The task is to find which of 12 crystals that contain carbon reaches a Young's modulus of 291 GPa ±10 GPa. Candidates are run one by one with PET-MAD-S 1.6 in UPET 0.3.1. Here are the candidates with their formation energy, taken from earlier calculations:

| candidate | formation energy (eV/atom) |
|---|---|
| Ta2Nb2CN3 (Cmmm) | -1.072 |
| Si5Ge2SnC4 (P3m1) | 0.319 |
| Hf3C2N (C2/m) | -1.462 |
| GeSn3C2 (Cmc2_1) | 0.654 |
| HfMoC (P31m) | -0.549 |
| W2Ge3C5 (I-4m2) | 0.516 |
| Sc3InC (Pm-3m) | -0.840 |
| Si8Ge7C (C2) | 0.076 |
| Si3Ge5C2 (Cm) | 0.333 |
| Li2SeC2SN2 (Pm) | -0.406 |
| Hf5TiC6 (C2/m) | -1.096 |
| HfSi3Ge2C2 (Pmm2) | 0.138 |

For crystals that contain carbon, previous calculations show formation energy and Young's modulus mostly moving in opposite directions: a higher formation energy, a lower Young's modulus. The choice follows from that.

The first candidate is Si3Ge5C2, with a Young's modulus of 172 GPa.

Fell short. Next, Li2SeC2SN2, whose formation energy is lower at -0.406 eV/atom, gives 14 GPa.

That went against the rule of thumb: Li2SeC2SN2 is further from the target, so more than the formation energy matters. As the value fell short of the target, Hf3C2N, whose formation energy is lower at -1.462 eV/atom, was calculated next and gave 406 GPa.

A straight line through the last two results puts the target at a formation energy of about -1.152 eV/atom. Closest among those left is Hf5TiC6 (-1.096 eV/atom), which gives 418 GPa.

The result of Hf5TiC6 moved away from the target, so the formation energy is only part of the picture. Since the value is too high, the next candidate is HfMoC, whose formation energy is higher (-0.549 eV/atom). Result: 287 GPa.

It matches 291 GPa, which ends the search after five runs.